Among 9 crystals with the half-Heusler structure, one with a maximum zone-centre phonon frequency without LO shift of 152.74 cm⁻¹, within 4.00 cm⁻¹, is sought. The maximum zone-centre phonon frequency without LO shift is obtained with PET-OMAD-S in UPET, one candidate per run.

The following values of the mean nearest-neighbour distance come from earlier calculations on the candidates.

```
candidate  mean nearest-neighbour distance (Å)
LiHgP                                   2.6230
NbRuSb                                  2.6510
GaCuC                                   2.2028
YGaPb                                   2.9684
GaInPt                                  2.6733
LuPtSb                                  2.7972
BaClF                                   2.9543
CaAuSb                                  2.9027
TiInAu                                  2.7058
```

The candidates are crystals with the half-Heusler structure. For such crystals with the half-Heusler structure, earlier results link a larger mean nearest-neighbour distance with a lower maximum zone-centre phonon frequency without LO shift in most cases. The choice relies on this link. Starting with GaInPt, the result is 159.89 cm⁻¹. The value exceeds the target, so the search moves to a larger mean nearest-neighbour distance. TiInAu, at 2.7058 Å, gives 200.88 cm⁻¹. The rule of thumb fails for TiInAu, whose result lies further from the target. The mean nearest-neighbour distance is thus not decisive on its own, and further candidates are calculated. To bring the value down, YGaPb is calculated next, with a larger mean nearest-neighbour distance of 2.9684 Å. It yields 153.97 cm⁻¹. The value falls inside the tolerance. This is the crystal the search was for.